For LaRu3Si2 (P6/mmm), we look for the biaxial strain in the (0001) plane that brings the volume per atom to 16.600 Å³, to within 0.010 Å³, using PBEsol calculations in GPAW. Runs can be done only at 0, +1.5, +3 and +4.5 %, and at no other settings.

We start at 0 %, which gives 16.380 Å³. The current value is too low. It is known that stretching a crystal usually gives it more volume, so +3 % is the sensible next setting. It gives 16.593 Å³. This is close enough to 16.600 Å³, and the search ends.